One at a time, 12 crystals with the zinc-blende structure are calculated with PBEsol in ABINIT until one gives an elastic constant C44 of 61.4 GPa within 4.0 GPa.

Earlier calculations give the volume per atom of each candidate, as listed below.

\begin{tabular}{lr}
\hline
candidate & volume per atom (Å³) \\
\hline
SiSn & 27.0 \\
ZnS & 19.2 \\
MgSe & 26.2 \\
HgTe & 34.8 \\
AlP & 20.4 \\
SiC & 10.3 \\
SnC & 16.0 \\
GaAs & 22.7 \\
ZnSe & 22.4 \\
CdS & 24.7 \\
AlSb & 29.2 \\
InAs & 28.2 \\
\hline
\end{tabular}

Within crystals with the zinc-blende structure, previous results link a larger volume per atom mostly to a lower elastic constant C44. The next candidate is chosen with this in mind.

We begin with SnC, obtaining 118.8 GPa. Next is ZnSe, whose volume per atom of 22.4 Å³ is larger. Its result is 40.5 GPa. Linear estimation from the latest pair suggests a volume per atom near 20.7 Å³, so AlP (20.4 Å³) is next, yielding 60.1 GPa. Matching the target of 61.4 GPa, this crystal is the one sought, found after three runs.